Target: a volume per atom of 31.925 Å³ for Te (P3_221), with a tolerance of 0.030 Å³. The setting to vary is the biaxial strain in the (10-10) plane, and the calculations use PBE+D3(BJ) in VASP. We can only run the calculations at -1, -0.5, 0, +0.5 and +1 %.

First setting: 0 %. Result: 32.038 Å³. The current value is too high. From physics, stretching a crystal usually gives it more volume. That points us to -0.5 %, and the run gives 31.909 Å³. With 31.909 Å³ at -0.5 %, the target is met. In total we needed two runs.